The task: among 13 crystals that contain germanium, find one with a maximum zone-centre phonon frequency without LO shift of 440 cm⁻¹, within 40 cm⁻¹. Each candidate is calculated in turn with PET-OMat-S in UPET 0.3.1.

The mean atomic mass of each candidate is already known:

```
candidate	structure	mean atomic mass (u)
Mn4SiGe3	R3	58.22
Ga2FeMoGe2	P-4m2	72.75
Fe3Co4Ni2Ge3	P-3m1	61.55
Ga2GeTe4	I-4m2	103.21
IrRuGePb	P4mm	143.28
Ni5Ir3Si6Ge2	Pm	73.99
AlNi4Ge3	Im-3m	59.96
Si2GeSnO8	P3m1	31.29
Si3Ge	P3m1	39.22
FeNiGe2	Pmn2_1	64.95
Si2GeO6	C2	24.98
Zn2GeSbP	P4mm	71.22
SiGe2Sn	P3m1	73.01
```

Earlier results for crystals that contain germanium show a trend. Those with a higher mean atomic mass mostly have a lower maximum zone-centre phonon frequency without LO shift. This guides the choice.

1. For IrRuGePb, the first candidate, the calculation gives 215 cm⁻¹.
2. This falls short. A lower mean atomic mass should help, so Ga2GeTe4 is tried. Its mean atomic mass is 103.21 u, its result 196 cm⁻¹.
3. Ga2GeTe4 did not follow the trend. Its result lies further from the target. Clearly mean atomic mass is only part of the picture. The search goes on. To raise the result, the search moves to a lower mean atomic mass, choosing Ni5Ir3Si6Ge2 (73.99 u). Its result is 436 cm⁻¹.

This is within the tolerance. It is the crystal we were looking for.